The search described below seeks the pressure at which ZnCd3Te3Se (R3m) has a density of 5.614 g/cm³, within 0.009 g/cm³, with every run done with r2SCAN in VASP 6.6.1. Runs are available at 0, 0.5, 1 and 1.5 GPa and at no other settings, which means the setting in question can only be one of these.

A first calculation at 1 GPa yields 5.740 g/cm³. It is known that pressure raises the density. With the current value too high, this pointed the search toward 0.5 GPa, and the run there gave 5.681 g/cm³.

A straight line through the last two runs reaches the target at about -0.07 GPa, so the nearest available setting, 0 GPa, is taken next and gives 5.620 g/cm³. That is close enough to 5.614 g/cm³ to fall within the tolerance, and no further runs were needed.